The aim was to find the strain along [001] under uniaxial stress at which the band gap of Al5GaN6 (Cm) reached 4.16 eV, within 0.01 eV. Calculations with SCAN in VASP were used. The calculations used structures relaxed beforehand with PBE. Runs were possible only at -1, 0, +1 and +2 %.

A first calculation at 0 % returned 4.12 eV. One run below the target left the direction open, so the next was made at +1 %. It gave 4.07 eV. A straight line through the two latest runs gave about −0.8 % for the target, so the next run was at −1 %, the closest available. It gave 4.15 eV. This was close enough to 4.16 eV to end the search. In total it took three runs.